# Selecting a crystal with a prescribed transverse speed of sound from crystals of space group R-3m

This section searches 12 crystals of space group R-3m for a transverse speed of sound of 4.395 km/s, with a tolerance of 0.090 km/s. Each candidate is calculated in turn with PBEsol using the unnamed code.

For all candidates, the mean atomic mass is already available, as listed below.

| candidate | mean atomic mass (u) |
|---|---|
| SiSn4 | 100.58 |
| Zr5Al2C3 | 54.61 |
| Y3Sc4N7 | 38.90 |
| Y2C | 63.27 |
| BaReF6 | 54.69 |
| Ti2GaC | 44.37 |
| Ge3Sn3N8 | 49.01 |
| Cd2SeS | 83.96 |
| Ta6Al7 | 98.04 |
| Cs2Ge2O3 | 65.58 |
| V3Mo2 | 68.95 |
| TiNiSi4 | 36.48 |

Within crystals of space group R-3m, earlier results link a higher mean atomic mass to a smaller value of transverse speed of sound in most cases. The candidates are chosen accordingly.

The search starts with Y2C, whose transverse speed of sound comes out as 2.406 km/s.

To raise the value, the next candidate is TiNiSi4, with a lower mean atomic mass of 36.48 u. Its result is 4.391 km/s.

The crystal therefore meets the requirement, and no further candidate is examined.